Aim: find which of 13 crystals that contain nitrogen has a minimum direct gap of 1.237 eV, within 0.100 eV. The minimum direct gap is calculated with PBE in GPAW, one candidate at a time. These calculations start from structures relaxed with another method, PBEsol. The table gives the known mean atomic mass of each candidate.

\begin{tabular}{lr}
\hline
candidate & mean atomic mass (u) \\
\hline
Sn3N4 (I-43d) & 58.9 \\
AlIn2N3 (Cmc2\_1) & 49.8 \\
AlIn2N3 (P-3m1) & 49.8 \\
ScAl3N4 (Cm) & 22.7 \\
In2BN3 (Cmc2\_1) & 47.1 \\
SrTe2C2N2 (C2/c) & 56.4 \\
Al3InN4 (P3m1) & 31.5 \\
Li2GeN2 (I4/mmm) & 22.9 \\
ScAlN2 (P4/mmm) & 25.0 \\
ScAl2GaN4 (P-42m) & 28.1 \\
AlIn3N4 (P3m1) & 53.4 \\
ScGa2BN4 (Cm) & 31.4 \\
YScGaN3 (Cm) & 40.9 \\
\hline
\end{tabular}

Earlier results for crystals that contain nitrogen show a trend. Those with a higher mean atomic mass mostly have a smaller minimum direct gap. This guides the choice of candidates.

First candidate: ScAl3N4. Its minimum direct gap comes out at 3.803 eV.

The result is too high. Next is a crystal with a higher mean atomic mass: AlIn3N4, with 53.4 u. It gives 0.274 eV.

A straight line through the last two results puts the target at a mean atomic mass of about 45.0 u. Closest among those left is In2BN3 (47.1 u), which gives 1.261 eV.

This is the crystal we were looking for. No further candidate is needed.